# Selecting a crystal by maximum zone-centre phonon frequency without LO shift from crystals of space group P4mm that contain copper

Which of 9 crystals of space group P4mm that contain copper comes to a maximum zone-centre phonon frequency without LO shift of 323 cm⁻¹, within 5 cm⁻¹? Calculations with PBEsol in VASP 6.6.1, made one candidate at a time, answer this.

Below, each candidate is listed with its mean atomic mass, which is already known.

```
candidate  mean atomic mass (u)
CsNa2CuS2                 51.09
TiAlCuPt                  83.37
AlCuO2                    30.63
TiCu2Mo                   67.73
AlNiCuRu                  62.57
Cu3Se2                    69.72
Ti2CoCu                   54.55
TiCoCu2                   58.47
TiAlNiCu                  49.27
```

The choice was guided by earlier results for crystals of space group P4mm that contain copper, in which a higher mean atomic mass mostly came with a lower maximum zone-centre phonon frequency without LO shift. A first calculation for Cu3Se2 gave 239 cm⁻¹. As the result was below the target, the next candidate needed a lower mean atomic mass. AlNiCuRu, with 62.57 u, gave 334 cm⁻¹. I estimated the required mean atomic mass at about 63.40 u with a straight line through the last two points. TiCu2Mo, at 67.73 u, was the closest match left and gave 245 cm⁻¹. I found no crystal that meets the target of 323 cm⁻¹. Judging by the values obtained and by the rule used to choose candidates, the sought crystal would have a mean atomic mass from 62.57 u to 67.73 u. None of the candidates not yet computed lies in this interval. Of those computed, AlNiCuRu came closest, with 334 cm⁻¹.